Which pressure gives NbN (rock salt) a lattice parameter a of 4.4278 Å, within 0.0020 Å? Runs with r2SCAN in VASP settle the question. Calculations are available only at the following settings: 0, 2.5, 5, 7.5 and 10 GPa.

A first run is made at 7.5 GPa. It gives 4.4159 Å. It is known that pressure usually shortens the lattice parameters. As the value is too low, the search moves to 2.5 GPa and obtains 4.4376 Å. A straight line through the two latest runs gives about 4.8 GPa. Rounded to the nearest setting, 5 GPa, the run yields 4.4266 Å. With this value inside the tolerance, the search is complete after three runs.